## Worked problem: a target change in volume per atom among mercury-doped crystals

From 17 mercury-doped crystals, find one with a change in volume per atom of 0.9 %, to within 0.2 %. Candidates are calculated singly with MACE-MPA-0 in MACE 0.3.16. For each candidate, earlier calculations provide the distance to the site's neighbours:

```
candidate   crystal structure                      defect  mean distance to neighbours (Å)
MgAlInO4                  R3m  Hg-doped, cell of 28 atoms                            2.215
AgInTe2                  R-3m  Hg-doped, cell of 28 atoms                            3.125
AlGaInP3                 P3m1  Hg-doped, cell of 24 atoms                            2.542
TaNbAl6                  C2/m  Hg-doped, cell of 24 atoms                            2.847
Al2InN3                Cmc2_1  Hg-doped, cell of 36 atoms                            2.304
LiInO2               I4_1/amd  Hg-doped, cell of 32 atoms                            2.400
Li2ZrTeO6                  R3  Hg-doped, cell of 40 atoms                            2.216
NaLiNb2O6                  R3  Hg-doped, cell of 40 atoms                            2.441
InFe2Co4Sb               R-3m  Hg-doped, cell of 32 atoms                            2.767
LiTaO3                    R3c  Hg-doped, cell of 40 atoms                            2.438
Na2Be2O3               P2_1/c  Hg-doped, cell of 28 atoms                            2.435
BeAuSb                 P6_3mc  Hg-doped, cell of 24 atoms                            2.753
Al2GaCo3               P4/mmm  Hg-doped, cell of 24 atoms                            2.606
GaAlAs2                   R3m  Hg-doped, cell of 28 atoms                            2.647
Ga2SbAs                   R3m  Hg-doped, cell of 28 atoms                            2.725
ZnSe              zinc blende  Hg-doped, cell of 54 atoms                            2.665
InAgSe2                  R-3m  Hg-doped, cell of 28 atoms                            2.918
```

To choose the next candidate, use the trend seen earlier for mercury-doped crystals: those with a larger distance to the site's neighbours mostly have a smaller change in volume per atom.

The search begins with Hg-doped InFe2Co4Sb, which gives 0.2 %. Too low. Next is Hg-doped ZnSe, chosen for its smaller distance to the site's neighbours of 2.665 Å, and it gives 1.0 %. Here the crystal meets the target of 0.9 %, and no further candidates need checking.